We seek, among 14 crystals of space group P3m1, a crystal with a minimum direct gap of 1.119 eV to within 0.070 eV. Each candidate is calculated in turn with HSE06@PBE, using GPAW. All structures had first been relaxed with r2SCAN+D3(BJ), and the present calculations were carried out on these relaxed structures.

Each candidate's mean atomic mass is known beforehand, as the following table shows.

```
candidate    mean atomic mass (u)
SnAsBr                      91.18
Al3Ga5Se8                   66.33
Sn2Se3S                     84.40
GaTlS2                      84.56
Bi5AsTe5Se4                138.25
Mo4Se7S                     80.72
In4TeSe2S                   97.11
GaIn3Te4                   115.57
BiSbTe3                    142.71
ZrHfSnS6                    64.53
Ga4TeSe2S                   74.56
Al4TeSe2S                   53.19
Ga4Tl4Se7S                 105.08
W4Se5S3                    102.20
```

Earlier results for crystals of space group P3m1 show that those with a higher mean atomic mass mostly have a smaller minimum direct gap. This guides the choice among the candidates.

Taking Bi5AsTe5Se4 as the first candidate, we obtain a minimum direct gap of 0.398 eV. This is too low, so a crystal with a lower mean atomic mass comes next: GaIn3Te4, whose mean atomic mass is 115.57 u. It gives 0.713 eV. Taking the last two results as lying on a straight line, one expects the target near a mean atomic mass of 86.34 u. We therefore calculate GaTlS2, whose mean atomic mass of 84.56 u is the closest left, and obtain 1.123 eV. With this value inside the tolerance, the crystal in question has been found.